Picking a crystal by Debye temperature among crystals of space group Cmmm

The question is which of 11 crystals of space group Cmmm has a Debye temperature of 543 K, within 10 K. I calculated the Debye temperature with MACE-MPA-0 in MACE 0.3.16, one candidate at a time.

The table below lists the mean nearest-neighbour distance of each candidate, as known from earlier calculations.

| candidate | mean nearest-neighbour distance (Å) |
|---|---|
| LaNi2Pd3 | 2.660 |
| Ti2Cr2CN3 | 2.009 |
| Zr3GeO8 | 2.013 |
| YNi4Cu | 2.497 |
| TaW | 2.791 |
| Fe4PdRu | 2.510 |
| ZrW | 2.894 |
| HfSiO4 | 1.848 |
| NbWSi4 | 2.637 |
| Zr2HfVN4 | 2.248 |
| HfFeH2 | 1.932 |

Looking at earlier results for crystals of space group Cmmm, those with a larger mean nearest-neighbour distance tend to have a lower Debye temperature. I used that to pick candidates.

Starting with Zr3GeO8, the calculated Debye temperature is 572 K. Since the result is above the target, I picked a crystal with a larger mean nearest-neighbour distance, Zr2HfVN4 with 2.248 Å, and got 549 K. It's within the tolerance, so this is the one. Total: two runs.